At which pressure does the mean nearest-neighbour distance of LaPb3 (Cu3Au type) come to 3.340 Å, to within 0.006 Å? Calculations with r2SCAN+D3(BJ) in GPAW are used to find out. Runs are limited to 0, 2, 4 and 8 GPa.

At 4 GPa, the calculated value is 3.399 Å.

Pressure usually brings the atoms closer together, and the value so far is too high. The next run accordingly uses 8 GPa and yields 3.344 Å. The result is within the tolerance, so no further runs are needed. Total: two runs.